Which of these 10 crystals that contain beryllium has a band gap of 0.524 eV, within 0.080 eV? I calculated the band gap with WC in GPAW, one candidate at a time. I collected the formation energy of the candidates from earlier calculations in this table:

\begin{tabular}{lrr}
\hline
candidate & structure & formation energy (eV/atom) \\
\hline
BeCd2HgTe4 & Pmm2 & -0.29 \\
ZnBeS2 & P3m1 & -0.93 \\
Be2GeSnAs4 & I-4 & -0.16 \\
LiBe2Ge2 & P4/nmm & -0.03 \\
CaBe2Ge2 & P4/nmm & -0.32 \\
BeHgS2 & P6\_3mc & -0.52 \\
Be3CdS4 & P3m1 & -0.90 \\
Be2CdGe2 & P4/nmm & 0.24 \\
NaBe2Ge2 & P4/nmm & 0.03 \\
Be2C & antifluorite & -0.26 \\
\hline
\end{tabular}

For crystals that contain beryllium, earlier results point to a pattern: a higher formation energy usually comes with a smaller band gap. That is what I went by here. I began with BeCd2HgTe4 and got 0.614 eV. Too high. I moved to Be2C, whose formation energy is higher at −0.26 eV/atom, and got 1.107 eV. The result for Be2C moved away from the target, against the rule of thumb, so formation energy is not all that counts. I continued the search. To bring the value down I chose LiBe2Ge2, with a higher formation energy (−0.03 eV/atom). It gives 0.000 eV. By a straight line through the two latest results, the target lies near a formation energy of −0.14 eV/atom. So next is Be2GeSnAs4, at −0.16 eV/atom: 0.563 eV. That matches the target of 0.524 eV within the tolerance, so this crystal is the one, found after four runs.